LiZrPt2 (Heusler): finding the pressure that gives the wanted density

Here we look for a pressure that brings the density of LiZrPt2 (Heusler) to 13.01 g/cm³. The tolerance is 0.02 g/cm³. The runs use PBEsol in VASP. Keep the available settings in mind. They are 0, 2, 4 and 6 GPa, and nothing in between.

First run: at 0 GPa, we get 12.71 g/cm³. The last value was too low. Since pressure raises the density, the right move is toward 4 GPa. The result there is 13.02 g/cm³. This is close enough to the target of 13.01 g/cm³, and we stop after two runs.